Calculations with PET-OMat-S in UPET are used to find out at which share of As replaced by Sb the lattice parameter b of AlGa3In2As6 (Cm) equals 4.4399 Å, to within 0.0200 Å. Runs are available only at the following settings: 0, 16.7, 66.7, 83.3 and 100 %.

At 100 %, the first calculation gives 4.4916 Å.

Because the first run was made at an extreme setting and came out too high, every remaining choice lies on one side of it. The workflow therefore moves to 83.3 %, and this run returns 4.4368 Å.

With this result inside the tolerance, the workflow stops, having used two runs in total.

If the results are interpolated, the setting for exactly 4.4399 Å comes out at about 84.2 %.